Selecting from crystals with the antifluorite structure by Debye temperature

This record asks which of 9 crystals with the antifluorite structure has a Debye temperature of 97.04 K, to within 9.00 K. The Debye temperature is calculated for one candidate at a time with LDA in SIESTA 5.4.2.

The table below lists the mean nearest-neighbour distance of each candidate, taken from earlier calculations.

```
candidate  mean nearest-neighbour distance (Å)
In2Cd                                   2.9197
Al2Pt                                   2.5437
Al2Co                                   2.4070
Mg2Cu                                   2.6569
In2Au                                   2.7997
Ga2Pd                                   2.5364
Li2Se                                   2.5485
Al2Au                                   2.5846
Ga2Au                                   2.6183
```

Earlier results for crystals with the antifluorite structure show that those with a larger mean nearest-neighbour distance mostly have a lower Debye temperature, and this guided the choice of candidates.

1. A first calculation for Al2Co returns 488.66 K.
2. With the result too high, the next choice is In2Cd, which has a larger mean nearest-neighbour distance (2.9197 Å). The calculation gives 99.38 K.

The result lies within the tolerance, which makes this the crystal being looked for.